Finding the biaxial strain in its plane that gave CrGeTe3 (single layer) a set mean nearest-neighbour distance

Calculations with PBE in GPAW were used to find the biaxial strain in its plane that brought the mean nearest-neighbour distance of CrGeTe3 (single layer) to 2.622 Å, within 0.002 Å. Runs were possible only at 0, +1, +2 and +4 %.

The first run, at 0 %, gave 2.612 Å. Result too low. Because stretching a crystal usually moves its atoms apart, the search moved to +1 %, which returned 2.621 Å. Target reached at +1 % with 2.621 Å, after two runs.